Among 11 crystals of three elements, we want one whose minimum direct gap comes to 2.332 eV, within 0.050 eV. The calculations use HSE06+D3(BJ) in VASP, one candidate at a time. The crystal structures themselves come from an earlier relaxation with PBEsol, a separate method.

The table below lists the mean atomic mass of each candidate, which we already know.

\begin{tabular}{lrr}
\hline
candidate & structure & mean atomic mass (u) \\
\hline
GaInSb2 & P-4m2 & 107.0 \\
In2AsP & P3m1 & 83.9 \\
HgCdSe2 & P3m1 & 117.7 \\
Al3InAs4 & R3m & 61.9 \\
RbAgS & P4/nmm & 75.1 \\
Cu5Ag3O4 & Cm & 58.8 \\
Cd4Te3Se & P3m1 & 113.9 \\
Na3AlP2 & Ibam & 26.3 \\
Zn5SnS6 & P3m1 & 53.2 \\
GaIn2Sb3 & I-4m2 & 110.8 \\
GaInAs2 & P3m1 & 83.6 \\
\hline
\end{tabular}

Earlier results tell us something useful about crystals of three elements: when the mean atomic mass is higher, the minimum direct gap is mostly smaller. This guides which candidate we pick.

We begin with HgCdSe2, and the result is 0.641 eV. Too low. So we look for a lower mean atomic mass and choose Zn5SnS6, at 53.2 u. Its result is 1.350 eV. Since the result is too low, the next candidate should have a lower mean atomic mass. We take Na3AlP2 (26.3 u) and get 2.361 eV. So this is the crystal we were looking for, and the search stops here after three runs.